Finding a target density for Cs2SnI5Br (I4mm) by varying the biaxial strain in the (001) plane

Our question is simple to state: what biaxial strain in the (001) plane brings the density of Cs2SnI5Br (I4mm) to 4.90 g/cm³, to within 0.01 g/cm³? Calculations with PBEsol in GPAW will tell us. Runs are available at -1.2, 0, +1.2 and +2.4 % and at no other settings.

Our starting point is 0 %, which gives 4.84 g/cm³.

Our current value is too low. Because stretching a crystal usually lowers its density, the next run uses -1.2 %, and the result is 4.89 g/cm³. This is within the tolerance of the target, so the search ends here after two runs.